Which of 11 crystals that contain zinc has a minimum direct gap of 4.744 eV within 0.100 eV? The minimum direct gap is calculated with BLYP in SIESTA, one candidate at a time. Before the calculations, each structure was relaxed with PBEsol.

For all candidates, the mean atomic mass is known beforehand and listed below.

| candidate | structure | mean atomic mass (u) |
|---|---|---|
| Zn3CdO4 | P3m1 | 46.6 |
| MgSc4ZnO8 | F-43m | 28.4 |
| Mg5ZnO6 | Cmmm | 23.6 |
| ZnTe | wurtzite | 96.5 |
| MgZnAl4O8 | F-43m | 23.3 |
| MgZn3O4 | P3m1 | 35.6 |
| MgZnIn4O8 | F-43m | 48.4 |
| ZnPb6Se7 | R-3m | 133.0 |
| Zn3SeS2 | P3m1 | 56.5 |
| ScZnGaO4 | R3m | 34.9 |
| MgZnGa4O8 | F-43m | 35.5 |

Among crystals that contain zinc, a higher mean atomic mass has mostly gone with a smaller minimum direct gap in earlier results. The choice is guided by this.

1. The search begins with MgZnGa4O8, with a minimum direct gap of 3.116 eV.
2. This is too low, so a crystal with a lower mean atomic mass follows: Mg5ZnO6 (23.6 u), which gives 4.038 eV.
3. A lower mean atomic mass should raise the result, so MgZnAl4O8 (23.3 u) is calculated next, giving 4.807 eV.

It is thus the crystal sought, identified after three runs.